Finding the biaxial strain in its plane that gives SnSe2 (single layer) a chosen electron affinity

For SnSe2 (single layer), the task is to find the biaxial strain in its plane at which the electron affinity equals 5.06 eV to within 0.01 eV. The runs below are HSE06@PBE calculations done in GPAW. Note the two steps: the structures were relaxed with PBE, and the properties were calculated afterwards with a different method. Calculations are available at -1.2, 0, +1.2 and +2.4 % and at no other settings.

At 0 %, the first run gives a value of 5.11 eV.
This is too high, and a single run does not show which way to go. So a second run is made at +2.4 %. It gives 5.23 eV.
If we draw a straight line through the last two results, it meets the target at roughly -1.0 %. We use the closest setting, -1.2 %, and obtain 5.04 eV.
The search ends without a match. Between -1.2 % and 0 % the result passes 5.06 eV, yet both values stay outside the tolerance. The best available choice is -1.2 %, which gives 5.04 eV. A linear estimate places the target at about -0.9 %.

For reference, the following table collects every run from this section in the order they were made.

```
strain (%)  electron affinity (eV)
0                             5.11
2.4                           5.23
-1.2                          5.04
```